### Finding the strain along [010] under uniaxial stress that gives TiNbSi2Ge2 (F222) its wanted uniaxial stress

For TiNbSi2Ge2 (F222), we search for the strain along [010] under uniaxial stress that brings the uniaxial stress to -3.21 GPa, within 0.60 GPa. Each run uses PBEsol in Quantum ESPRESSO. Only the settings -2, -1, +1 and +2 % are available for a run, and the search stays within them.

The search begins at +2 %, which gives 5.42 GPa.

So far the value is too high. We know that more stretching needs more tensile stress. This points to -1 % as the next setting, and it yields -3.14 GPa.

That is close enough to the target of -3.21 GPa, and the search ends here.